# Locating a prescribed density within crystals of three elements

Which of 15 crystals of three elements has a density of 13.1 g/cm³, within 0.4 g/cm³? The density is calculated with PBE in the unnamed plane-wave code, one candidate at a time. The candidates and their known mean atomic masses:

| candidate | structure | mean atomic mass (u) |
|---|---|---|
| FeReAs | P-62m | 105.66 |
| Tl2WCl6 | Fm-3m | 89.48 |
| NbSbO4 | Pnna | 46.44 |
| HfTi3S8 | P-4m2 | 48.21 |
| TiNbO4 | Pmn2_1 | 34.13 |
| PtRhPb4 | I422 | 187.80 |
| In4AsP3 | Amm2 | 78.39 |
| HgPbS2 | I4/mcm | 117.98 |
| W2TeO9 | Cmmm | 53.27 |
| Sc4Se3O3 | R32 | 46.47 |
| Na3VO4 | I-42m | 22.99 |
| Ti2CuPt | P4/mmm | 88.59 |
| Si14GeC | P-42m | 29.86 |
| Al4NiCu2 | R3m | 41.96 |
| La6MgIn | Cm | 121.57 |

The choice of the next candidate follows a trend from earlier results for crystals of three elements: where the mean atomic mass is higher, the density is mostly higher as well. First, In4AsP3 is calculated. Result: 4.8 g/cm³. Below target, so the next candidate is La6MgIn, with a higher mean atomic mass of 121.57 u. It gives 6.0 g/cm³. The value is too low. The candidate PtRhPb4 has a higher mean atomic mass, 187.80 u, and its result is 13.2 g/cm³. This crystal is the one sought, and the search stops after three runs.